Calculations with HSE06@PBE in GPAW were made to find at which biaxial strain in the (010) plane the band gap of Al3In3As2P4 (Cm) would come to 2.106 eV, with a tolerance of 0.030 eV. The atomic positions and cells had been relaxed with PBEsol before the present calculations were made. Calculations could be performed at -0.8, 0, +0.8 and +1.6 %, and at these settings alone.

Starting at 0 %, the calculation gave 2.183 eV. The value was too high. Since one run alone did not indicate the direction, a second one followed at +1.6 %, giving 1.908 eV. By a linear estimate through the last two points, the target lay at about +0.45 %. At +0.8 %, the nearest setting that could be used, the result was 2.056 eV. Neither of the neighbouring settings 0 % and +0.8 % gave a result within the tolerance, although the target of 2.106 eV lay between them. Of the two, +0.8 % was closer, with 2.056 eV. By a straight line between the results, the target corresponded to about +0.49 %.